We sought the biaxial strain in the (10-10) plane at which the Fermi velocity of MoN (WC type) reaches 6.43 ×10⁵ m/s, within 0.01 ×10⁵ m/s, using PBE calculations in FLEUR MaX-R8.1. The atomic positions and cell parameters used were those obtained from a previous PBEsol relaxation. Runs are available at -3, -2, -1 and 0 % and at no other settings.

At 0 %, the calculated value is 6.40 ×10⁵ m/s. Since the first run was made at an extreme setting and the value obtained was too low, the remaining settings all lie on one side. Of these, −1 % is the next, and it gives 6.47 ×10⁵ m/s. Although the target of 6.43 ×10⁵ m/s is bracketed by the results for the adjacent settings −1 % and 0 %, both lie outside the tolerance. Of the two, 0 % gives the closer value, 6.40 ×10⁵ m/s. Linear interpolation suggests that the target would be reached at roughly −0.4 %.